### Selecting from crystals that contain iron by density

Using PBE in Quantum ESPRESSO 7.5, we calculate the density of 16 crystals that contain iron one by one until a value of 7.56 g/cm³, within 0.30 g/cm³, is found. The table below lists the known mean atomic mass of every candidate.

| candidate | structure | mean atomic mass (u) |
|---|---|---|
| FeO | P4_2/mmc | 35.92 |
| MnFePd5Pt | Pmmm | 104.75 |
| Fe5CuRh4 | P4/m | 75.44 |
| FeNi2 | Cmmm | 57.74 |
| FeRuSi4 | P4/mmm | 44.88 |
| Ti2FeMo | P2/m | 61.88 |
| MgFeO3 | R-3 | 25.63 |
| FeCoNi3Pt3 | P-4m2 | 109.51 |
| LaFeBi2O6 | R3 | 70.87 |
| AlFeBi2O6 | R3 | 59.68 |
| FeNi3 | I4/mmm | 57.98 |
| AlFeNiRu | F-43m | 60.65 |
| FeNi | CsCl type | 57.27 |
| MgZnFeH6 | F-43m | 16.84 |
| MnFeP2O6 | R3 | 26.87 |
| BiFeO3 | P4mm | 62.56 |

Earlier results for crystals that contain iron show that those with a higher mean atomic mass mostly have a higher density. This tendency guides the choice among the candidates.

1. A first calculation for MnFePd5Pt yields 11.69 g/cm³.
2. The value exceeds the target, so we turn to a lower mean atomic mass and calculate BiFeO3 (62.56 u), which yields 7.44 g/cm³.

This crystal is therefore the one that was sought, and the search ends after two runs.